Adjusting pressure to reach a target mean nearest-neighbour distance in Ti2MoN3 (I4/mmm)

This search looks for the pressure that brings the mean nearest-neighbour distance of Ti2MoN3 (I4/mmm) to 2.082 Å within 0.002 Å. All runs use PET-MAD-S 1.6 in UPET. We can run the calculations at 0, 4, 8, 12 and 16 GPa, and at no other settings.

A first run at 16 GPa comes out at 2.073 Å. The value so far is too low. Because pressure usually brings the atoms closer together, the next run uses 8 GPa, which gives 2.090 Å.

Following a linear estimate from the last two results, the target lies near 11.8 GPa, so the next run is at 12 GPa. It gives 2.081 Å. The search is complete after three runs, since the value meets the tolerance.

Listed here, in the order they were made, are all the runs covered in this report.

```
pressure (GPa)  mean nearest-neighbour distance (Å)
16                                            2.073
8                                             2.090
12                                            2.081
```